The task is to find the pressure at which ZrFe3Mo3Si6 (Cmm2) has a maximum atomic spin moment of 2.02 μB, to within 0.02 μB. Calculations with PBE, run in VASP 6.6.1, are used for this. Only the settings 0, 5, 10, 15 and 20 GPa can be computed.

A first calculation at 15 GPa gives 1.75 μB.

The value is too low. To learn which way it moves, a second run is made at 10 GPa, and the result is 1.84 μB.

A linear estimate gives about 0.0 GPa. The next run uses the nearest available setting, 0 GPa, and yields 2.01 μB.

The result lies within the tolerance of the target value, and the search stops after three runs.

The following table gives the runs in the sequence in which they were carried out.

| pressure (GPa) | max. spin moment of an atom (μB) |
|---|---|
| 15 | 1.75 |
| 10 | 1.84 |
| 0 | 2.01 |